**TlCu2Se2 (I4/mmm): finding the strain along [100] under uniaxial stress that gives the wanted volume per atom**

I looked for the strain along [100] under uniaxial stress that gives TlCu2Se2 (I4/mmm) a volume per atom of 21.55 Å³, allowing 0.02 Å³ either way. The calculations use r2SCAN in VASP. The available runs cover -1.5, 0, +1.5 and +3 % and nothing in between.

The run at -1.5 % comes out at 21.15 Å³. At this point the value was too low, and it is known that stretching a crystal usually gives it more volume. Following that, I tried 0 %, which gave 21.28 Å³.

From a straight line through the last two runs I expect the target near +3.1 %, so I go to +3 %, the closest available. The result is 21.56 Å³. This lies close enough to the target of 21.55 Å³, and I stopped after three runs.